## Picking a crystal by Young's modulus among crystals with the hcp structure

Which of 13 crystals with the hcp structure has a Young's modulus of 94.1 GPa, within 10.0 GPa? The Young's modulus is calculated with PET-OMAD-S in UPET 0.3.1, one candidate at a time. Known from earlier calculations, the volume per atom of each candidate is given in the following table.

\begin{tabular}{lr}
\hline
candidate & volume per atom (Å³) \\
\hline
Rh & 13.475 \\
Be & 7.821 \\
Re & 14.560 \\
Li & 20.254 \\
Ba & 58.326 \\
Hf & 21.715 \\
Sc & 23.631 \\
Pd & 14.599 \\
Ir & 14.039 \\
Sr & 52.112 \\
Pb & 29.997 \\
Ti & 16.716 \\
Lu & 27.046 \\
\hline
\end{tabular}

To pick the next candidate, we use a trend seen in earlier results for crystals with the hcp structure: a larger volume per atom mostly comes with a lower Young's modulus.

The search begins with Ir, whose Young's modulus is 459.8 GPa. Since the result is too high, we pick a crystal with a larger volume per atom, namely Sr (52.112 Å³), and get 15.8 GPa. Since the result is too low, we pick a crystal with a smaller volume per atom, namely Pb (29.997 Å³), and get 21.3 GPa. That is too low, so the next candidate should have a smaller volume per atom: Sc, with 23.631 Å³. It gives 64.5 GPa. Drawing a straight line through the last two results gives a volume per atom of about 19.269 Å³. The closest remaining candidate is Li, at 20.254 Å³, which gives 12.1 GPa. Against the rule of thumb, Li takes the result further from the target. Clearly volume per atom is not the only factor, and the search continues. With the value below the target, Pd is chosen for its smaller volume per atom of 14.599 Å³. It yields 97.0 GPa. Since the result lies within the tolerance, the search is over and this crystal is the one sought.